At which biaxial strain in the (001) plane does Pt4Si3Ge (Pm) have a volume per atom of 15.59 Å³, within 0.02 Å³? We answer this question with PBE calculations in Quantum ESPRESSO 7.5. We can only run the calculations at -1, -0.5, 0, +0.5 and +1 %.

We start at 0 % and obtain 15.76 Å³.

So far the result is too high. We know that stretching a crystal usually gives it more volume. This points to −0.5 %, which yields 15.68 Å³.

A straight line through the last two runs reaches the target at about −1.06 %. The nearest available setting is −1 %, which gives 15.60 Å³.

Since the value is within the tolerance, the search ends.